Candidates come from a set of 12 crystals that contain oxygen, and HSE06 calculations in VASP give the band gap of each in turn until one reaches 5.42 eV, within 0.10 eV. Before these calculations, we relax all crystal structures with PBEsol. The mean atomic mass of each candidate is already known and appears in the table below.

```
candidate  structure  mean atomic mass (u)
LaLuV2O8       I-4m2                 45.31
LiInO2      P4_12_12                 38.44
TiMnO3           R-3                 30.16
Mg2ZnSnO4     P4/mmm                 37.09
ScNO4       I4_1/amd                 20.49
YCuO2       P6_3/mmc                 46.11
Ca2ZrTiO6      Fm-3m                 31.52
GeC3O8            C2                 19.72
Ba2TaFeO6      Fm-3m                 60.74
RbKO          P4/nmm                 46.85
ScTaPb2O6       Amm2                 73.63
Ti3GeO8          R3m                 28.69
```

For crystals that contain oxygen, earlier results indicate that the mean atomic mass and the band gap mostly move in opposite directions. The search therefore picks candidates by their mean atomic mass.

First, we calculate RbKO and obtain 2.81 eV.

This is too low, so the next candidate has a lower mean atomic mass: ScNO4, at 20.49 u. It gives 5.44 eV.

With this result, the crystal matches the target, and the search finishes.